Search over pressure for W3MoTe8 (Pm). Goal: density = 9.71 g/cm³ within 0.02 g/cm³. Runs: PBE+D3(BJ), VASP 6.6.1. Runs are available only at 0, 0.5, 1, 1.5 and 2 GPa.

First run at 0 GPa gives 9.39 g/cm³. The result is too low, and pressure raises the density. That points to 0.5 GPa, which was run next and gives 9.49 g/cm³.

From a linear fit to the last two runs, target near 1.60 GPa. Closest setting 1.5 GPa gives 9.66 g/cm³. Estimate by straight line: 1.79 GPa. Next run at 2 GPa: 9.74 g/cm³. Between 1.5 GPa and 2 GPa, which are neighbours among the available settings, the result passes 9.71 g/cm³, but neither run is within tolerance. Best available: 2 GPa, 9.74 g/cm³. Estimated crossing by linear interpolation: about 1.81 GPa.